**Finding the biaxial strain in the (001) plane that gives SiO2 (I-42d) a chosen volume per atom**

At what biaxial strain in the (001) plane does the volume per atom of SiO2 (I-42d) reach 15.6 Å³, to within 0.1 Å³? We answer this with CHGNet 0.3.0 calculations in the chgnet package. Calculations are available only at -2, -1, 0, +1 and +2 %, so the answer has to be one of these settings.

A first calculation at 0 % yields 15.8 Å³. Because stretching a crystal usually gives it more volume and the current value is too high, the search moves to -1 %. The result there is 15.6 Å³. That is close enough to 15.6 Å³, and the search stops after two runs.